## Searching films that contain phosphorus for a wanted electron affinity

We search 13 films that contain phosphorus for an electron affinity of 4.37 eV, within 0.03 eV. Each candidate needs its own calculation. These use LDA in the unnamed code.

We start from known values. The table shows the band gap of each candidate, taken from earlier calculations.

```
candidate,crystal structure,film,band gap (eV)
Ga2AsP(11-20),R3m,3.9 Å,1.57
Al2GaP3(11-20),P3m1,3.8 Å,2.01
BP(11-20),wurtzite,6.3 Å,1.23
In3AsP2(11-20),P3m1,4.2 Å,1.57
InCuPI(11-20),R3m,10.3 Å,0.84
Ga2SbP(11-20),–,"8 Å, P at the surface",1.18
AlInP2(11-20),R3m,9.9 Å,0.94
InP(10-10),wurtzite,10.7 Å,0.99
GaAlP2(11-20),P3m1,7.6 Å,1.75
Al2Ga2As3P(11-20),R3m,7.9 Å,1.02
Ga2In3As2P3(010),Imm2,8.1 Å,0.88
In3Sb2P(110),–,"14 Å, P at the surface",0.28
Ga5AsP2N2(11-20),R3m,3.6 Å,2.12
```

Earlier results for films that contain phosphorus show a trend. Those with a larger band gap mostly have a smaller electron affinity. We use this to choose the next candidate.

The first calculation is for In3AsP2(11-20). It gives 3.87 eV. The last result is too low. We therefore try InCuPI(11-20), whose band gap of 0.84 eV is smaller. This gives 4.26 eV. The result is below the target. The next candidate should have a smaller band gap. We take In3Sb2P(110), whose band gap is 0.28 eV. It gives 4.59 eV. Look at the range of band gap that the search points to. It runs from 0.28 eV to 0.84 eV. This range follows from the results so far and from the rule that guided the search. None of the remaining candidates lies in it. Of all crystals tried in the three runs, InCuPI(11-20) came nearest, at 4.26 eV. So the search ends without finding the wanted crystal.